## Minimum direct gap of MgTe (wurtzite) as a function of thickness of a film with (10-10) faces

We look for the thickness of a film with (10-10) faces at which MgTe (wurtzite) has a minimum direct gap of 2.54 eV, within 0.01 eV. The runs use PBE+D3 in Quantum ESPRESSO. Before these calculations, the structures were relaxed with PBEsol. Admissible settings: 4, 7.9, 11.9 and 15.8 Å. No intermediate values can be computed.

At 15.8 Å, the first run yields 2.48 eV. The first run, made at the end of the available range, gave too low a value. This leaves the settings on one side only. Of these, 11.9 Å is next, and it yields 2.51 eV. The step was in the right direction but too small. At 4 Å, further along, the value is 2.89 eV. Target bracketed by 4 Å and 11.9 Å. Next run at 7.9 Å: 2.54 eV. The deviation from the target 2.54 eV is within the tolerance. The search ends here.

All runs are summarised below, in the order of execution.

```json
[
  {"thickness (Å)": 15.8, "minimum direct gap (eV)": 2.48},
  {"thickness (Å)": 11.9, "minimum direct gap (eV)": 2.51},
  {"thickness (Å)": 4, "minimum direct gap (eV)": 2.89},
  {"thickness (Å)": 7.9, "minimum direct gap (eV)": 2.54}
]
```